### Tuning the lattice parameter c of AlCu (C2/m) through the share of Al replaced by Ga

For AlCu (C2/m), the share of Al replaced by Ga is to be found at which the lattice parameter c comes to 6.8727 Å, with a tolerance of 0.0010 Å. The runs are done with MACE-MPA-0 in MACE 0.3.16. Only the settings 0, 6.67, 10 and 20 % can be used for the runs.

A starting run at 6.67 % yields 6.8807 Å.

Too high a value is found, but one run does not show the direction. A second run at 20 % gives 6.8999 Å.

A straight line through the last two runs reaches the target at about 1.1 %. The nearest available setting, 0 %, gives 6.8726 Å.

This result is accepted, as it falls within the tolerance of the target. The search required three runs.

The table below lists every run described above, in the order in which it was performed.

```
share replaced (%),c (Å)
6.67,6.8807
20,6.8999
0,6.8726
```